The question here is which of 12 crystals that contain thallium reaches a density of 4.96 g/cm³, within 0.30 g/cm³. Candidates are calculated one after the other with PBE, using VASP 6.6.1. The search uses the mean atomic mass of each candidate, already known and given in this table.

```
candidate,structure,mean atomic mass (u)
Li2TlB,P4/mmm,57.3
Al7Tl,Pm-3m,49.2
Mg3TlF,Pm-3m,59.3
Tl3Te2,Pm-3m,173.7
TlPdN,P4/mmm,108.3
BaTa2Tl3,P6/mmm,185.4
Rb2Tl4HgSn,I-42m,163.5
TlOs3,Cu3Au type,193.8
ZnTlBr3,cubic perovskite,101.9
Tl3BiO4,P1,110.8
LaTlO2,P4/mmm,93.8
TaTl,P6/mmm,192.7
```

For crystals that contain thallium, the mean atomic mass and the density have mostly risen together in earlier results. Those with a higher mean atomic mass tend to have a higher density, and this guides the choice.

For the first candidate, Rb2Tl4HgSn, the calculation gives 7.25 g/cm³.

Too high, so the next choice is TlPdN, whose mean atomic mass is lower (108.3 u). The result is 8.43 g/cm³.

Against the rule of thumb, the result moved away from the target with TlPdN. The mean atomic mass does not account for everything, so the search goes on. To bring the result down, the search picks a crystal with a lower mean atomic mass: Mg3TlF (59.3 u). It gives 5.04 g/cm³.

With 5.04 g/cm³, Mg3TlF reaches the target of 4.96 g/cm³ after three runs.